### Finding a crystal with a chosen maximum atomic spin moment among crystals of three elements

Among 9 crystals of three elements, one with a maximum atomic spin moment of 3.62 μB is wanted, to within 0.20 μB. The maximum atomic spin moment is obtained for each candidate in turn with PBE+U, using VASP.

For each candidate, the volume per atom is already known from previous calculations and is tabulated below.

```
candidate	volume per atom (Å³)
GdAl3Ru (Pm-3m)	18.07
BaCr3O7 (Pmmn)	15.19
BaEuSi4 (Pnma)	26.78
V2OF5 (P3_2)	13.78
MnZnO3 (R-3)	10.27
CrHgO3 (P4/mbm)	11.59
Eu2Ga3Ni (P6_3/mmc)	20.73
Mg2CoF6 (P-31c)	11.34
Zr2MnO5 (Cmcm)	14.30
```

The choice is guided by earlier results for crystals of three elements: within that group, those with a larger volume per atom mostly show a larger maximum atomic spin moment.

1. The first calculation, for V2OF5, yields 1.85 μB.
2. Too low, so the search moves to a larger volume per atom. GdAl3Ru, at 18.07 Å³, yields 6.93 μB.
3. On a straight line through the two latest results, the target corresponds to a volume per atom of about 15.27 Å³. Among the remaining candidates BaCr3O7 is nearest, with 15.19 Å³. Its value is 2.38 μB.

The search was closed after three runs without a match. On the results so far and the rule guiding the search, the crystal sought should have a volume per atom between 15.19 Å³ and 18.07 Å³, yet none of the untried candidates falls within that interval. The closest value found was that of BaCr3O7, at 2.38 μB.